**A search among crystals that contain zinc for a given maximum zone-centre phonon frequency without LO shift**

The target is a maximum zone-centre phonon frequency without LO shift of 288.4 cm⁻¹, within 10.0 cm⁻¹, among 11 crystals that contain zinc. We evaluate the candidates singly with optB88-vdW in SIESTA.

The table below lists the volume per atom of every candidate from earlier calculations.

```
candidate,volume per atom (Å³)
ZnSiN2 (R-3m),8.9
Na2Zn (I4/mcm),25.2
CaZnO2 (P-4m2),13.3
Zn6Te2Se3S (P3m1),24.6
MgZnO2 (P3m1),12.2
MgZnO2 (P-4m2),12.2
Zn2CdO3 (P6_3mc),13.5
ZrZn2 (cubic Laves),16.4
CaZnO2 (I4_1/amd),12.0
MnZn (CsCl type),13.1
ZnSnN2 (R-3m),11.8
```

Earlier results for crystals that contain zinc show that those with a larger volume per atom mostly have a lower maximum zone-centre phonon frequency without LO shift. This guides the choice of candidates. Zn2CdO3 comes first and gives 573.0 cm⁻¹. The result exceeds the target. We therefore pick Zn6Te2Se3S, whose volume per atom is larger at 24.6 Å³, and obtain 327.2 cm⁻¹. Too high. The next candidate, Na2Zn, has a larger volume per atom (25.2 Å³) and yields 275.5 cm⁻¹. The screening stops at this point. For the target of 288.4 cm⁻¹, the results so far and the guiding rule call for a volume per atom between 24.6 Å³ and 25.2 Å³. None of the candidates still untried lies in that interval. Of the crystals computed, Na2Zn comes closest, with 275.5 cm⁻¹.